Finding the pressure that gives Nb (bcc) a chosen bulk modulus

For Nb (bcc), what pressure gives a bulk modulus of 179.99 GPa within 1.00 GPa? Calculations with PBE, done in VASP 6.6.1, will tell us. Only a fixed set of settings is available for the runs, namely 0, 1.5, 3 and 6 GPa.

To start, we try 6 GPa, which gives 190.16 GPa. With the starting setting at one extreme and its result too high, the remaining options all lay in one direction. Following that direction, 1.5 GPa was run next and gave 174.06 GPa. From a linear estimate based on the last two runs, about 3.2 GPa should reach the target. The closest setting available is 3 GPa, giving 179.44 GPa. This meets the target within the tolerance, and the search stops here. All together, three runs were made.